This search covers 17 crystals that contain gallium. It seeks a band gap of 1.510 eV (tolerance 0.100 eV) and calculates it with PBEsol in SIESTA for one candidate at a time. The geometries come from an earlier relaxation with PBE. Each candidate's mean atomic mass is known beforehand, as listed below.

```
candidate            mean atomic mass (u)
Mn3Ga2InNi6 (P-3m1)                    64
Al2Ga2Ni7 (P-6m2)                      55
Al3GaO6 (R3)                           25
Ga2Pt (I4/mcm)                        112
GaNi2Ru (Heusler)                      72
Ga2In2Sb3As (Pmm2)                    101
LuAl2GaO6 (R3)                         39
Al6GaSbAs6 (R3m)                       57
Al3Ga4InN8 (Cm)                        37
Zn2Ga2CdO6 (R3m)                       44
Ga4As3P (R3m)                          67
ScZn2Ga3O8 (R-3m)                      37
Ga2SiO5 (Pnma)                         31
ScZr3GaIn (P3m1)                       84
Ga3As2P (Cm)                           65
Ga4Ni3Pt (R3)                          81
AlGa5P6 (Cm)                           47
```

Among crystals that contain gallium, a higher mean atomic mass has mostly gone with a smaller band gap in earlier results, and the choice follows this.

Calculated first, Mn3Ga2InNi6 has a band gap of 0.000 eV. The result falls short, so the search moves to a lower mean atomic mass: LuAl2GaO6 (39 u) yields 3.543 eV. On a straight line through the last two points, the target lies near a mean atomic mass of 53 u. Al2Ga2Ni7 (55 u) is nearest and yields 0.000 eV. A straight line through the last two results puts the target at a mean atomic mass of about 48 u. Of those left, AlGa5P6 comes nearest (47 u) and gives 1.555 eV. The match to 1.510 eV identifies this crystal as the one sought. Four runs were made in all.